Sought: one of 14 crystals that contain tantalum with a density of states near the Fermi level of 0.85 states/eV per atom, within 0.05 states/eV per atom. Candidates are calculated one at a time with PBEsol in the unnamed code. The volume per atom of each candidate, known from earlier calculations, is listed below.

| candidate | structure | volume per atom (Å³) |
|---|---|---|
| Ti2TaGe6 | C222 | 15.554 |
| TaNb3 | P4/mmm | 17.553 |
| ZrTa | Cmmm | 19.438 |
| TaMoN | R3m | 12.462 |
| TaAl2Ru | I-4m2 | 14.958 |
| HfTaNb2C2 | P3m1 | 14.196 |
| Ta2PtW | P4/mmm | 16.423 |
| TaMoO4 | Cmmm | 11.284 |
| TiTaAlRh | P4mm | 15.532 |
| Ta2WC3 | Immm | 10.695 |
| Ta7Ir | Pm-3 | 17.327 |
| HfTaMoC3 | Imm2 | 11.031 |
| TaV3C4 | Pm-3m | 9.407 |
| Ta4N5 | I4/m | 11.009 |

The choice is guided by earlier results for crystals that contain tantalum: a larger volume per atom usually comes with a higher density of states near the Fermi level.

First candidate: TaNb3. Its density of states near the Fermi level comes out as 1.47 states/eV per atom. The value lies above the target, so TaMoN is chosen for its smaller volume per atom, 12.462 Å³. It yields 0.59 states/eV per atom. The last two results, joined by a straight line, suggest a volume per atom of about 13.966 Å³. The nearest candidate still available is HfTaNb2C2 at 14.196 Å³. It gives 0.68 states/eV per atom. Drawing a straight line through the two most recent results points to a volume per atom of roughly 17.471 Å³. Among the candidates left, Ta7Ir lies closest, at 17.327 Å³, and its calculation returned 0.85 states/eV per atom. The result is within the tolerance. This crystal is the one sought, found after four runs.